Here we look for a shear strain between [001] and [110] that brings the mean nearest-neighbour distance of Al4Sb3P (P-4m2) to 2.5696 Å. The tolerance is 0.0007 Å. The runs use PET-MAD-S 1.6 in UPET 0.3.1. Only a fixed set of settings can be run: 0, +1.5, +3 and +4.5 %.

At 0 %, the first run gives 2.5795 Å. Since the first setting was at the end of the list and gave a value that is too high, the remaining settings all lie on one side. We take +3 %. The result is 2.5698 Å. Good, that is within the tolerance. No more runs are needed.